This search looks for an effective electron mass of 0.86 mₑ, within 0.03 mₑ, among 13 crystals that contain lanthanum. Each candidate is calculated in turn with PBE in Quantum ESPRESSO 7.5.

The following table lists the band gap of every candidate from earlier calculations.

\begin{tabular}{lr}
\hline
candidate & band gap (eV) \\
\hline
LaSc2BiO6 (R32) & 1.9 \\
BaLaGaO4 (I4mm) & 3.1 \\
La2YAlO6 (Pm) & 3.2 \\
La2LuYO6 (P2\_1/c) & 4.5 \\
KLaSn2O6 (P4/mmm) & 1.2 \\
La3YZr4O14 (R-3m) & 3.7 \\
CsLaNb2O7 (P4/mmm) & 1.6 \\
LaTaO4 (P-4m2) & 2.1 \\
LaScO3 (P3m1) & 3.5 \\
LaYAl2O6 (I-42m) & 3.7 \\
LaLuSO2 (P3m1) & 2.7 \\
LaBeSbO (P4/nmm) & 0.5 \\
CsLaHf2O6 (P4/mmm) & 3.3 \\
\hline
\end{tabular}

Previous results on crystals that contain lanthanum indicate that the effective electron mass is mostly larger where the band gap is larger. The search relies on this trend.

The first candidate is La2YAlO6. Its effective electron mass comes out as 0.55 mₑ. This falls short of the target. The next candidate has a larger band gap. We choose La3YZr4O14, with 3.7 eV, which yields 0.86 mₑ. The search is complete after two runs, as this crystal meets the target within the tolerance.